Finding a crystal with a chosen change in volume per atom among point defects in crystals that contain tin

Which of these 10 point defects in crystals that contain tin has a change in volume per atom of 1.435 %, to within 0.100 %? To find out, we calculate the change in volume per atom for one candidate at a time, using LDA in CP2K.

Before we begin, it helps to look at the distance to the site's neighbours of each candidate. The values come from earlier calculations and are shown below.

| candidate | crystal structure | defect | mean distance to neighbours (Å) |
|---|---|---|---|
| SiGeSn | P3m1 | 12.5% Ga | 2.4030 |
| ZnSnSe2 | R3m | 25% Al | 2.3711 |
| TiSnSeS3 | P3m1 | Br-doped, cell of 24 atoms | 2.6575 |
| SnS2 | CdI2 type | Al-doped, −1.2% biaxial strain in the (0001) plane, cell of 27 atoms | 2.4391 |
| Si4Ge5Sn3 | P3m1 | 16.7% Al | 2.4743 |
| Si4Ge3Sn | Pmm2 | 12.5% P, +4.5% biaxial strain in the (010) plane | 2.5072 |
| Si4GeSn3 | P-43m | 25% Ga | 2.5417 |
| SnPb2TeSe2 | C2/m | Ga-doped, cell of 30 atoms | 2.9398 |
| ZrSn4Se2S8 | P3m1 | 25% Bi | 2.7504 |
| ZnSnAs2 | I-42d | 6.25% S | 2.5081 |

When we choose among the candidates, a pattern from earlier results helps. In point defects in crystals that contain tin, those with a larger distance to the site's neighbours mostly also have a larger change in volume per atom.

1. We begin the search with Br-doped TiSnSeS3. The result is 0.447 %.
2. Too low, so next comes ZrSn4Se2S8 with 25% Bi with a larger distance to the site's neighbours of 2.7504 Å, giving 1.344 %.

This falls within the tolerance, so the search is complete after two runs, and this crystal is our answer.